Calculations with PBE in the unnamed plane-wave code determine which biaxial strain in the plane normal to [001] brings the volume per atom of BeTe (zinc blende) to 22.70 Å³, within 0.04 Å³. Runs are possible only at the following settings: -2.63, -0.36, 0 and +1.38 %.

Run 1 is made at +1.38 %. Result: 23.10 Å³. The current value is too high. Since stretching a crystal usually gives it more volume, the next run moves to −0.36 %, which gives 22.61 Å³. By a linear estimate through the last two points, the target lies at about −0.04 %. The next run uses 0 % and yields 22.71 Å³. The value is within the tolerance. The search ends.